The search described below seeks the biaxial strain in the (0001) plane at which In3Au2Sb (R3m) has a volume per atom of 25.580 Å³, within 0.020 Å³, with every run done with PET-OMat-S in UPET. Runs are available at -1, 0, +1 and +2 % and at no other settings, which means the setting in question can only be one of these.

The initial run is made at 0 % and gives 25.430 Å³. It is known that stretching a crystal usually gives it more volume. With the current value too low, this pointed the search toward +2 %, and the run there gave 25.657 Å³. Drawing a straight line through the two most recent points puts the target at roughly +1.3 %, and the run at +1 %, the nearest available setting, yields 25.533 Å³. Here the search stops short of success: the target 25.580 Å³ lies between the results for +1 % and +2 %, with no setting in between, and neither result is within the tolerance. The closer one is +1 %, at 25.533 Å³, and linear interpolation suggests about +1.4 %.